For ZnS (zinc blende), at which biaxial strain in the (001) plane does the band gap come to 2.099 eV within 0.002 eV? This is settled by PBEsol calculations in Quantum ESPRESSO. Only -0.8, 0, +0.8 and +1.6 % are on offer as run settings.

We begin at 0 %, which gives 2.095 eV. As the value is too low and a single run gives no direction, the next run is at +1.6 %. It comes out at 1.962 eV.

Wrong direction. Going to the other side, at −0.8 %, gives 2.099 eV. Inside the tolerance, so no further runs are needed. Three runs in all.

The runs above are tabulated here in the sequence they were done.

| strain (%) | band gap (eV) |
|---|---|
| 0 | 2.095 |
| 1.6 | 1.962 |
| −0.8 | 2.099 |